The volume per atom of Zn2Cd2SeS3 (P3m1) depends on the share of Se replaced by Te. We look for the setting that gives 25.272 Å³, within 0.100 Å³. Each run uses MACE-MPA-0 in MACE. We can run the calculation only at 0, 33.3, 66.7 and 100 %.

We start at 0 %. The result is 24.114 Å³.

With the first run placed at the extreme end of the range and its result too low, the search could only move in one direction. 66.7 % was therefore tried next, giving 25.067 Å³.

The change helps, but too little. The next run goes further, to 100 %, and yields 25.587 Å³.

The search ends without a match. Results for 66.7 % and 100 % bracket the target of 25.272 Å³, but both miss the tolerance. We report 66.7 % as the closest, at 25.067 Å³. Linear interpolation puts the target near 80 %.